At which thickness of a film with (100) faces does the density of states near the Fermi level of WSiGe (C2/m) reach 0.53 states/eV per atom, within 0.02 states/eV per atom? This is answered with r2SCAN calculations in GPAW. The crystal structures were relaxed beforehand with PBEsol, a different method from the one used for these values. Possible runs are restricted to the settings 4, 8, 12 and 16 Å.

We start at 12 Å and obtain 0.49 states/eV per atom.

The result lies below the target. To find the direction, a second point is calculated at 4 Å. It gives 0.89 states/eV per atom.

The runs at 4 Å and 12 Å lie on either side of the target. We choose 8 Å between them and obtain 0.53 states/eV per atom.

With this, the target 0.53 states/eV per atom is met within the tolerance. The search is complete.